## Selection of a crystal with a target volume per atom from crystals that contain oxygen

Among 11 crystals that contain oxygen, the one with a volume per atom of 10.901 Å³, within 0.500 Å³, is sought. The volume per atom is calculated with PBE+D3(BJ) in GPAW for one candidate at a time. Before the search, the mean atomic mass of each candidate is already available, as shown in the following table.

```json
[
  {"candidate": "NbMoO4", "structure": "Cm", "mean atomic mass (u)": 42.14},
  {"candidate": "Li3GaIn2O6", "structure": "C2/m", "mean atomic mass (u)": 34.68},
  {"candidate": "PdSO", "structure": "R3m", "mean atomic mass (u)": 51.49},
  {"candidate": "Se5O", "structure": "C2", "mean atomic mass (u)": 68.48},
  {"candidate": "PbO", "structure": "Pbcm", "mean atomic mass (u)": 111.60},
  {"candidate": "NiO2", "structure": "I4/m", "mean atomic mass (u)": 30.23},
  {"candidate": "BaZrI2O2", "structure": "P4mm", "mean atomic mass (u)": 85.73},
  {"candidate": "SnO2", "structure": "CdI2 type", "mean atomic mass (u)": 50.24},
  {"candidate": "ZnO", "structure": "P4/nmm", "mean atomic mass (u)": 40.69},
  {"candidate": "ZnSn2O3", "structure": "Cmm2", "mean atomic mass (u)": 58.47},
  {"candidate": "AlGaIn2O6", "structure": "R3", "mean atomic mass (u)": 42.23}
]
```

Earlier results for crystals that contain oxygen show that those with a higher mean atomic mass mostly have a larger volume per atom. This is used to guide the choice of candidates.

The search starts with ZnO, which gives 13.447 Å³. This result is above the target, so a crystal with a lower mean atomic mass is taken next: NiO2, whose mean atomic mass is 30.23 u. It gives 10.670 Å³. For NiO2, the calculated value of 10.670 Å³ is sufficiently close to the target, so no further candidates are needed.